At which shear strain between [001] and [110] does the Drude plasma energy of Ca (fcc) reach 3.960 eV, to within 0.009 eV? Calculations with PBEsol in Elk answer this. The choice is restricted to 0, +1.5, +3 and +4.5 %.

The search begins at 0 %, which gives 4.097 eV.

Since the first run sat at the edge of the available settings and its value was too high, the remaining settings all lie on one side. Of these, +1.5 % is tried next and gives 4.095 eV.

Right direction, too short a step. At +3 %, further on, the value is 3.965 eV.

This is close enough, and the search ends.